Setting the mean nearest-neighbour distance of LiTaO3 (R3c) by adjustment of the biaxial strain in the (0001) plane

For LiTaO3 (R3c), the aim is a mean nearest-neighbour distance of 1.929 Å, within 0.001 Å, and the quantity to be varied is the biaxial strain in the (0001) plane. The calculations were carried out at the PET-MAD-S 1.6 level in UPET 0.3.1. Calculations are, however, available only at -1, -0.5, 0, +0.5 and +1 %, so the answer must be drawn from these settings alone.

Starting at 0 %, one obtains 1.934 Å. −1 % is the setting taken next. The reasoning is straightforward: the value is at present too high, and stretching a crystal usually moves its atoms apart. At −1 % the calculation gives 1.925 Å. On a linear estimate, the target should be met at approximately −0.56 %. The closest setting on offer is −0.5 %, and there the result is 1.929 Å. This falls within the tolerance, and the search concludes after three runs.